# Screening of crystals of space group C222 that contain oxygen for minimum optical phonon frequency

Calculations with MACE-MPA-0 in MACE 0.3.16, made for one candidate at a time, are used to identify which of 14 crystals of space group C222 that contain oxygen has a minimum optical phonon frequency of 52 cm⁻¹, within 2 cm⁻¹.

Known from earlier calculations, the bulk modulus of the candidates is as follows.

| candidate | bulk modulus (GPa) |
|---|---|
| HfNb2O6 | 50.3 |
| HfSiGe2O8 | 169.7 |
| Zr2HfSiO8 | 176.7 |
| Ti3NbO8 | 136.5 |
| Si3Sn9O16 | 68.8 |
| ZrHfNb2O8 | 136.5 |
| Ge3Sn9O16 | 61.4 |
| Hf2TiRuO8 | 153.8 |
| Zr3HfO8 | 156.3 |
| HfNbGe2O8 | 134.5 |
| ZrHfGe2O8 | 167.0 |
| Zr2HfTaO8 | 150.8 |
| ZrHfMo2O8 | 159.7 |
| HfTaGe2O8 | 136.9 |

Guided by earlier results for crystals of space group C222 that contain oxygen, in which a higher bulk modulus mostly came with a higher minimum optical phonon frequency, the search picks its candidates accordingly.

As a starting point, ZrHfNb2O8 is calculated, giving a minimum optical phonon frequency of 68 cm⁻¹. Since the result exceeds the target, the next candidate is HfNbGe2O8, with a lower bulk modulus of 134.5 GPa. Its result is 67 cm⁻¹. The value is above the target. Moving to a lower bulk modulus, the search turns to Ge3Sn9O16 (61.4 GPa), which gives 51 cm⁻¹. In total three runs were needed to find the crystal that was looked for.